There are 10 candidates, all crystals that contain chromium. The goal is a density of 6.13 g/cm³, with a tolerance of 0.20 g/cm³. Calculations use PET-OMat-S in UPET, one crystal at a time. The mean atomic mass of all candidates is already at hand:

```
candidate          mean atomic mass (u)
VCrCd2Pt2 (R3m)                  119.65
Cr2Mo4CN (P-3m1)                  64.23
Nb2CrSi6 (C222)                   45.15
K3Cr2AgO8 (P-3m1)                 32.65
Cr6CdGe (Pm-3)                    62.13
Cr2Mo2CN3 (P3m1)                  43.74
CrW3 (Fm-3m)                     150.88
HfCrAlC (P6_3mc)                  67.37
MnCrCd2Pt2 (Cm)                  120.32
Cr2In (I4/mmm)                    72.94
```

For crystals that contain chromium, mean atomic mass and density tend to rise together. Earlier results show a higher mean atomic mass mostly paired with a higher density. This steers the choice. VCrCd2Pt2 is calculated first. It gives 10.41 g/cm³. Too high. HfCrAlC, with a lower mean atomic mass of 67.37 u, comes next. It yields 8.06 g/cm³. That is too high. The next candidate has a lower mean atomic mass: Nb2CrSi6, at 45.15 u. It gives 5.39 g/cm³. Too low. Cr6CdGe, with a higher mean atomic mass of 62.13 u, comes next. It yields 7.98 g/cm³. The target of 6.13 g/cm³ was not reached. The results point to a mean atomic mass between 45.15 u and 62.13 u for the wanted crystal. This follows from the rule that guided the search. No untried candidate has a mean atomic mass in that window. The best result was 5.39 g/cm³, for Nb2CrSi6.